## Search for a target band gap among crystals that contain antimony

The target was a band gap of 1.69 eV, within 0.10 eV, and the candidates were 12 crystals that contain antimony. I calculated them one at a time with HSE06@PBE in GPAW. The structures were not relaxed in these runs, as that had already been done with PBEsol. Each candidate's mean atomic mass was known in advance and is given here.

```
candidate     structure  mean atomic mass (u)
Al2BSbAs2          Imm2                    56
Li2NbSbO6          P4/m                    32
Al4Sb3P           I-42m                    63
Al4In6SbAs8P         P1                    77
Al4GaSb5             Cm                    79
AlGa7Sb8          P-4m2                    93
KAg2SbTe4         I-42m                   111
Ca3SbN            Pm-3m                    51
AlBSbAs             R3m                    59
Sn2Sb2O7         P2_1/c                    54
CdSb2O6           P-31m                    50
B3SbAsP            P3m1                    43
```

For crystals that contain antimony, a higher mean atomic mass had mostly gone with a smaller band gap in earlier results. I chose candidates with that in mind. The first candidate was Li2NbSbO6, and its band gap came out as 3.40 eV. Too high, so I moved to a higher mean atomic mass and tried Al4GaSb5, whose mean atomic mass is 79 u. The result was 1.51 eV. Joining the last two results with a straight line gave about 75 u for the mean atomic mass needed. I picked Al4In6SbAs8P (77 u), the nearest one left, and got 1.14 eV. The step to Al4In6SbAs8P led away from the target, against expectation, so the mean atomic mass did not tell the whole story. The search continued. Since the value was too low, I went for Al4Sb3P, with a lower mean atomic mass of 63 u. It came out at 1.64 eV. With this crystal inside the tolerance, the search was complete after four runs.